Locating a chosen formation energy within crystals of space group Imm2

This section describes how I searched 10 crystals of space group Imm2 for a formation energy of -0.755 eV/atom (within 0.080 eV/atom), computing the formation energy for each candidate in turn with PBE in VASP.

For reference, the candidates and their mean nearest-neighbour distance, known from earlier calculations, are:

| candidate | mean nearest-neighbour distance (Å) |
|---|---|
| TiVW2N2 | 2.07 |
| TaWMo2Si4Ge4 | 2.67 |
| LaYAl2O6 | 2.00 |
| YZnCu | 2.69 |
| Mg3ZnCoO5 | 2.12 |
| Al2CoRh | 2.50 |
| Nb2AsP | 2.57 |
| In7Sb3As3P | 2.72 |
| YScAlIn2N5 | 2.23 |
| Sr2TaS2O2 | 2.35 |

Among crystals of space group Imm2, a larger mean nearest-neighbour distance has mostly gone with a higher formation energy in earlier results, and I chose candidates accordingly. The formation energy of Mg3ZnCoO5, the first candidate, is -2.010 eV/atom. Because this is too low, I picked Al2CoRh next, with a larger mean nearest-neighbour distance (2.50 Å). The calculation yields -0.823 eV/atom. That is within the tolerance of the target, and I stopped the search at this crystal.